### Biaxial strain in the (001) plane required for a target density in TiSi (Pnma)

The task is to find the biaxial strain in the (001) plane at which the density of TiSi (Pnma) reaches 4.17 g/cm³, within 0.01 g/cm³. This is determined by calculations with r2SCAN in GPAW. Calculations are available only at the following settings: 0, +0.75, +1.5 and +2.25 %.

At 0 %, the calculated value is 4.27 g/cm³.
The last value is too high. Because stretching a crystal usually lowers its density, the search moves to +1.5 %. The result there is 4.17 g/cm³.
Result: +1.5 %, with 4.17 g/cm³. The target of 4.17 g/cm³ is met after two runs.